### Which strain along [001] under uniaxial stress puts the mean nearest-neighbour distance of Ca3Mn2O7 (Cmc2_1) where we want it

To find the strain along [001] under uniaxial stress that brings the mean nearest-neighbour distance of Ca3Mn2O7 (Cmc2_1) to 1.996 Å (within 0.001 Å), I ran a series of r2SCAN calculations with VASP. The settings available are -1.5, 0, +1.5 and +3 %. No other values can be run.

At -1.5 % the result is 1.992 Å.

At this point the result is too low. The physics helps here: stretching a crystal usually moves its atoms apart. So +1.5 % is the sensible next step, and it returns 1.999 Å.

Drawing a straight line through the last two points puts the target near +0.2 %. The closest setting I can use is 0 %, and it gives 1.996 Å.

The result is within the tolerance around the target, which ends the search after three runs.